**Selecting by minimum direct gap among crystals of three elements**

My question here is which of 10 crystals of three elements reaches a minimum direct gap of 6.17 eV, with a tolerance of 0.20 eV. I answered it by calculating candidates one after another with RPBE in SIESTA. The atomic positions and cell shapes are those obtained by an earlier relaxation with PBEsol. The candidates and their known mean atomic masses are as follows.

| candidate | mean atomic mass (u) |
|---|---|
| Si4PbC5 (P3m1) | 38.0 |
| Al2AsP (R3m) | 40.0 |
| In2SeS2 (Cc) | 74.5 |
| BaHfS3 (P4mm) | 82.4 |
| K2GeF6 (P-3m1) | 29.4 |
| AlGa5P6 (Pm) | 46.8 |
| Cd5HgS6 (P3m1) | 79.6 |
| Zr3HfO8 (Pm-3m) | 48.3 |
| Si3CO8 (C2) | 18.7 |
| Sc5In2N7 (I4/mmm) | 39.5 |

In earlier results for crystals of three elements, the mean atomic mass and the minimum direct gap have mostly moved in opposite directions, a higher mean atomic mass going with a smaller minimum direct gap. I follow this trend in picking the next candidate.

1. The first candidate is Cd5HgS6, with a minimum direct gap of 1.11 eV.
2. Too low. The next choice is therefore K2GeF6, with a lower mean atomic mass of 29.4 u. Its result is 6.29 eV.

That matches the target of 6.17 eV, and the search among the crystals is complete.